We want to know the strain along a shortest lattice vector under uniaxial stress for which the minimum direct gap of HfS2 (single layer) comes to 3.17 eV within 0.01 eV. Calculations with GLLB-SC, carried out in GPAW 26.7.0, will tell us. The structures entering these calculations come from an earlier relaxation with PBEsol. Only 0, +1, +2 and +4 % are available as settings for the runs, and any answer must be chosen from among them.

As a starting point we take 0 %, and the result is 3.24 eV. Since the first run already sat at an end of the range and came out too high, the search can only move the other way. +2 % gives 3.10 eV. Fitting a straight line through the last two runs, we expect the target at about +1.0 %, so the next run is at +1 %, the nearest possible setting. It gives 3.17 eV. This lies within the tolerance of the target, so the search ends here.

The runs discussed so far are summarised below, in the sequence in which they were performed.

| strain (%) | minimum direct gap (eV) |
|---|---|
| 0 | 3.24 |
| 2 | 3.10 |
| 1 | 3.17 |